Search over share of Ga replaced by Al for a target volume per atom in Ga3InO6 (R3)

The share of Ga replaced by Al is sought at which Ga3InO6 (R3) has a volume per atom of 10.0 Å³ (tolerance 0.1 Å³). Runs are done with PW91 in VASP 6.6.1. Calculations are restricted to the settings 0, 33.3, 66.7 and 100 %.

At 100 %, the first calculation yields 9.7 Å³.

Setting 66.7 % was chosen next. The first run, at the end of the available range, had given a value below the target, which leaves only settings on one side. The run with 66.7 % gives 10.0 Å³. This agrees with the target within tolerance, which ends the search.